This search goes through 14 crystals of space group R-3m, one at a time, until one shows a density of 5.67 g/cm³ within 0.50 g/cm³. Method: LDA in VASP 6.6.1.

Known mean atomic mass of each candidate:

| candidate | mean atomic mass (u) |
|---|---|
| Pb2TeSe | 155.24 |
| Y2C | 63.27 |
| TaCd | 146.68 |
| Li | 6.94 |
| Mg5Al3 | 25.31 |
| BiCl | 122.22 |
| TlSbO2 | 89.53 |
| ScHO2 | 19.49 |
| Hf3N2 | 112.70 |
| MgIn2N2 | 56.39 |
| Bi | 208.98 |
| NaTiO2 | 25.71 |
| NaLaS2 | 56.51 |
| TaVH4 | 39.32 |

For crystals of space group R-3m, earlier calculations found a higher density mostly where the mean atomic mass is higher. The next candidate is picked on that basis.

A first calculation for TaVH4 gives 9.69 g/cm³.

The value lies above the target. A lower mean atomic mass is called for, and Li, at 6.94 u, gives 0.61 g/cm³.

Following a straight line through the last two results, a mean atomic mass of about 24.98 u should fit. Mg5Al3, with 25.31 u, is the nearest remaining and gives 2.20 g/cm³.

To raise the result, the next crystal has a higher mean atomic mass: NaTiO2, at 25.71 u. Its calculation gives 4.29 g/cm³.

Search closed without a match. The results so far and the search rule put the wanted mean atomic mass between 25.71 u and 39.32 u, but no untried candidate falls in that range. Closest: NaTiO2, at 4.29 g/cm³.